This example searches 11 crystals of space group P-62m for a maximum zone-centre phonon frequency without LO shift of 292.8 cm⁻¹, within 6.0 cm⁻¹. Using UPET with PET-OMAD-S, we calculate the candidates one by one. The following table shows the mean nearest-neighbour distance of the candidates, as found in earlier calculations.

```
candidate   mean nearest-neighbour distance (Å)
Cs5NaSe3                                 3.2244
In3CuTe2S3                               2.4154
K5NaSe3                                  3.0511
PdWGe                                    2.4822
TiPt6Si2                                 2.4703
Ti3P2Te3                                 2.7046
Pt6Si2Pb                                 2.5009
TaMoSi                                   2.5467
YAgSn                                    2.9089
Mg4PBr5                                  2.5685
NaSrP                                    2.9884
```

In earlier results for crystals of space group P-62m, the mean nearest-neighbour distance and the maximum zone-centre phonon frequency without LO shift have mostly moved in opposite directions, so that a larger mean nearest-neighbour distance usually means a lower maximum zone-centre phonon frequency without LO shift. We follow this pattern when choosing the next candidate.

First we calculate Mg4PBr5 and obtain 376.4 cm⁻¹. Too high. YAgSn, with a larger mean nearest-neighbour distance of 2.9089 Å, comes next. It yields 181.3 cm⁻¹. A linear estimate from the two most recent results suggests a mean nearest-neighbour distance of roughly 2.7144 Å. The closest candidate left is Ti3P2Te3, at 2.7046 Å, which yields 294.5 cm⁻¹. Since the result lies within the tolerance of the target, this is the crystal we were searching for.